The biaxial strain in the (0001) plane is adjusted until the mean nearest-neighbour distance of Li3N (P6/mmm) lies within 0.0020 Å of 2.0110 Å. Each run uses PBEsol as implemented in VASP. Each calculation must use one of the settings -2.4, -1.2, 0, +1.2 and +2.4 %. Settings outside this list are not available.

Starting at -2.4 %, the calculation returns 1.9814 Å.
It is known that stretching a crystal usually moves its atoms apart. With the current value too low, this fixes the side on which the next setting lies. The run at 0 % gave 2.0042 Å.
Following a straight line through the two latest results, the target should lie near +0.7 %. The run is made at +1.2 % and yields 2.0156 Å.
The target of 2.0110 Å is not reached within the tolerance by any available setting. It lies between the results for 0 % and +1.2 %, which are neighbours in the range. The result for +1.2 % is nearer, at 2.0156 Å. A linear estimate puts the target at about +0.7 %.